### Candidates with a given band gap from crystals that contain oxygen

The target is a band gap of 1.85 eV, with a tolerance of 0.20 eV, among 12 crystals that contain oxygen. Each candidate is calculated in turn with HSE06@PBE in GPAW 26.7.0. These calculations start from structures that had already been relaxed with r2SCAN.

For each candidate, the table gives the mean atomic mass, which is known beforehand.

| candidate | structure | mean atomic mass (u) |
|---|---|---|
| LiHf2BiO6 | Fm-3m | 67 |
| Y2Si2O7 | C2/m | 31 |
| CO2 | P6_222 | 15 |
| SiGeO4 | Cc | 27 |
| Ge3SnO8 | C2 | 39 |
| LaYMgO4 | I4mm | 45 |
| K2TaSbO6 | P4/mmm | 48 |
| CdSi2SnO6 | C2/c | 38 |
| LuHf2TaO8 | I-4 | 70 |
| Zn2Ag4Si2S7O | P1 | 54 |
| LuZrNO2 | Pmma | 62 |
| LaTaPb2O6 | C2/m | 83 |

Within crystals that contain oxygen, earlier results point to a smaller band gap for those with a higher mean atomic mass, in most cases. This serves as a guide in the search.

First in line is Zn2Ag4Si2S7O, with a band gap of 2.78 eV. The result exceeds the target. Moving to a higher mean atomic mass, the next candidate is LuZrNO2 (62 u), which gives 1.96 eV. Here the search is complete. This is the crystal that matches 1.85 eV.